Searching among crystals of space group Cc that contain oxygen for a target minimum direct gap

The question is which of 12 crystals of space group Cc that contain oxygen reaches a minimum direct gap of 7.26 eV, to within 0.10 eV. Each candidate is calculated in turn using PBE in Quantum ESPRESSO 7.5.

Each candidate's mean atomic mass is known in advance and is given in the following table.

| candidate | mean atomic mass (u) |
|---|---|
| AlInO3 | 37.96 |
| GeO2 | 34.88 |
| SnO2 | 50.24 |
| Ga2PbO4 | 58.66 |
| AlGaO3 | 28.94 |
| NbAsO5 | 35.40 |
| InP3O9 | 27.06 |
| Hf2N2O | 80.20 |
| CO2 | 14.67 |
| NbBiO5 | 54.55 |
| SiGeO4 | 27.45 |
| HfGeN2O | 59.03 |

Earlier results for crystals of space group Cc that contain oxygen show that those with a higher mean atomic mass mostly have a smaller minimum direct gap. This was used to guide the choice of the next candidate. The first candidate is SnO2, and its minimum direct gap comes out as 2.19 eV. Too low, so a crystal with a lower mean atomic mass is tried: CO2, at 14.67 u, which gives 7.25 eV. This is within the tolerance, and the search ended after two runs with this crystal.